For H4SeCN2 (Pmc2_1), the pressure is varied until the minimum direct gap reaches 3.874 eV within 0.010 eV. Each run is an HSE06+D3 calculation in VASP. No values are stored for settings other than 0, 1, 2 and 3 GPa.

At 0 GPa, the starting run gives 4.041 eV. A first run at the edge of the range gave a value that was too high. Because settings remain on one side only, 1 GPa is tried next. It gives 3.928 eV. The last step went the right way but not far enough, so the next run goes further, to 2 GPa. It gives 3.867 eV. With the target of 3.874 eV met within the tolerance, the search ends.

In the order in which they were made, the runs described above are as follows.

| pressure (GPa) | minimum direct gap (eV) |
|---|---|
| 0 | 4.041 |
| 1 | 3.928 |
| 2 | 3.867 |